Finding the biaxial strain in the (0001) plane that gives SiC5 (P3m1) the wanted mean nearest-neighbour distance

At which biaxial strain in the (0001) plane does the mean nearest-neighbour distance of SiC5 (P3m1) reach 1.588 Å, within 0.001 Å? To answer this, we ran PET-OMat-S calculations in UPET. We only have calculations at -1.5, -0.75, 0, +0.75 and +1.5 %, so those are the settings to choose from.

A first calculation at 0 % comes out at 1.592 Å.

So far the result is too high. We know that stretching a crystal usually moves its atoms apart, so the search moves to -0.75 %. That run gives 1.590 Å.

The last two points, joined by a straight line, hit the target at about -1.50 %. At -1.5 %, the nearest setting on offer, the result is 1.587 Å.

It is within the tolerance, so the search is done after three runs.

To keep track, the runs above are listed again in the table, in the same order in which they were made.

<table>
<tr><th>strain (%)</th><th>mean nearest-neighbour distance (Å)</th></tr>
<tr><td>0</td><td>1.592</td></tr>
<tr><td>-0.75</td><td>1.590</td></tr>
<tr><td>-1.5</td><td>1.587</td></tr>
</table>